**Value of biaxial strain in the (0001) plane giving a required volume per atom for Mg2Zn3O5 (R3m)**

Sought: the biaxial strain in the (0001) plane at which Mg2Zn3O5 (R3m) has a volume per atom of 12.27 Å³, within 0.03 Å³. Calculated with PET-OMat-S in UPET. Runs are possible only at the following settings: -2.4, -1.6, -0.8 and 0 %.

The first run, at -2.4 %, gives 11.96 Å³.
So far the result is too low, and because stretching a crystal usually gives it more volume, the search moves to -1.6 %: 12.09 Å³.
A linear estimate through the last two results gives about -0.49 %. Nearest available is -0.8 %: 12.21 Å³.
Going further, to 0 %, gives 12.34 Å³.
No available setting gives 12.27 Å³ within the tolerance. It falls between the results for -0.8 % and 0 %, and the closer of these is -0.8 %, with 12.21 Å³. Linear interpolation suggests about -0.43 %.